Young's modulus as a selection criterion for crystals that contain copper

Calculations with SevenNet-0 in SevenNet 0.13.0 are carried out on 9 crystals that contain copper, one at a time, to find one with a Young's modulus of 41.7 GPa, within 2.0 GPa. Values of the volume per atom from earlier calculations are available for each candidate and are shown in the table below.

```
candidate	structure	volume per atom (Å³)
Rb3CuO2	R-3c	24.44
Zr4Cu4HgGe	Cmmm	17.34
CdCu3S4	P3m1	19.40
Cu2IrOsO6	R-3	10.68
Mn2NiCuBiSb	P-4m2	19.05
Cu3Ag3Sn2	Amm2	16.99
Co3Cu3Sn2	Pmm2	13.50
Zn2CdCuO4	Pm	13.29
InCu2BTe4	I-4	26.44
```

For crystals that contain copper, previous results indicate that the Young's modulus is mostly lower where the volume per atom is larger. The next candidate is chosen on this basis.

The first candidate is Zr4Cu4HgGe, whose Young's modulus comes out as 80.5 GPa. As the result is too high, a candidate with a larger volume per atom is taken next. For Rb3CuO2 (24.44 Å³), the calculation gives 14.2 GPa. Since the result falls short of the target, the next candidate should have a smaller volume per atom. CdCu3S4, at 19.40 Å³, is selected and yields 37.4 GPa. On a linear estimate from the last two results, the target corresponds to a volume per atom of about 18.47 Å³. The candidate nearest to this is Mn2NiCuBiSb, at 19.05 Å³, and the calculation gives 59.8 GPa. After four runs, the workflow stops with no result in the required range. The selection rule, applied to the values computed so far, indicates a volume per atom between 19.05 Å³ and 19.40 Å³ for the wanted crystal. None of the candidates not yet computed lies in this range. The value closest to it is 37.4 GPa, obtained for CdCu3S4.